We sought the strain along [001] under uniaxial stress at which the transverse strain of MnS (Cmc2_1) reaches 0.429 % to within 0.040 %, using PBEsol calculations in VASP 6.6.1. Runs are available at -1, -0.5, +0.5 and +1 % and at no other settings.

The search started at +1 %, where the value obtained was -0.448 %. The current result was too low, and given that a crystal that is stretched in one direction usually shrinks across it, the appropriate next setting was +0.5 %. This run returned -0.227 %.

The last two results, joined by a straight line, point to about -0.98 %. A calculation at the nearest available setting, -1 %, gave 0.418 %. With this value inside the tolerance, the search was concluded.

For reference, the runs described above are summarised below in chronological order.

| strain (%) | transverse strain (%) |
|---|---|
| 1 | -0.448 |
| 0.5 | -0.227 |
| -1 | 0.418 |